Tuning the lattice parameter c of Ba2ZrHfTe6 (P-3m1) through the pressure

The aim of this part of the work was to locate the pressure for which the lattice parameter c of Ba2ZrHfTe6 (P-3m1) equals 6.47 Å within a tolerance of 0.01 Å. The calculations were carried out with PET-OMat-S in UPET. Since runs are possible only at 0, 1, 2 and 3 GPa, the answer is restricted to these values.

We began at 0 GPa, where the calculation yields 6.61 Å. It is known that pressure usually shortens the lattice parameters. As the current result was too high, this pointed to 1 GPa as the next setting, and the run there gave 6.52 Å. A straight line through the last two results reaches the target at about 1.6 GPa. The nearest available setting is 2 GPa, which gives 6.47 Å. This is close enough to the target of 6.47 Å to fall within the tolerance, which ended the search.